Finding the pressure that gives GeN2 (Pa-3) a target density

Here we search for the pressure that brings the density of GeN2 (Pa-3) to 6.952 g/cm³ within 0.020 g/cm³, using PBEsol in VASP. The available settings are 0, 5, 10, 15 and 20 GPa, and no others can be used for a run.

Our first calculation is at 0 GPa. It gives 6.505 g/cm³. The value so far is too low. Since pressure raises the density, the next run uses 10 GPa, which gives 6.741 g/cm³. A straight line through the last two runs reaches the target at about 18.9 GPa. The nearest setting available is 20 GPa, and it gives 6.949 g/cm³. With this, we are within the tolerance of the target, and no further runs are needed.

For reference, all of these runs are collected here in the order they were carried out.

```
pressure (GPa)  density (g/cm³)
0                         6.505
10                        6.741
20                        6.949
```